**Screening crystals of space group P-4m2 for a chosen degree of spin polarisation near the Fermi level**

The question is which of 11 crystals of space group P-4m2 has a degree of spin polarisation near the Fermi level of 57 %. A tolerance of 2 % is allowed. Each candidate is calculated one at a time with LDA in VASP. The table gives the mean nearest-neighbour distance for each candidate. These values come from earlier calculations.

| candidate | mean nearest-neighbour distance (Å) |
|---|---|
| RbInCuN2 | 2.295 |
| FeNi3Pt4 | 2.604 |
| Co3Ni3Pt2 | 2.516 |
| CoNi3PdPt3 | 2.532 |
| RbYCuN2 | 2.343 |
| TiTaO4 | 1.972 |
| TiNbO4 | 1.958 |
| La2CoAuSb4 | 2.913 |
| FePd3Pt4 | 2.684 |
| FeCoNi3Pt3 | 2.535 |
| HfVO4 | 1.968 |

For crystals of space group P-4m2, mean nearest-neighbour distances and degrees of spin polarisation near the Fermi level mostly move in opposite directions in earlier results. So a larger mean nearest-neighbour distance points to a lower degree of spin polarisation near the Fermi level. The choice follows this rule.

The first candidate is RbYCuN2. Its degree of spin polarisation near the Fermi level comes out as 8 %.

The result lies below the target. So we move to a smaller mean nearest-neighbour distance. TiNbO4, with 1.958 Å, gives 57 %.

That is the crystal we wanted. The search took two runs.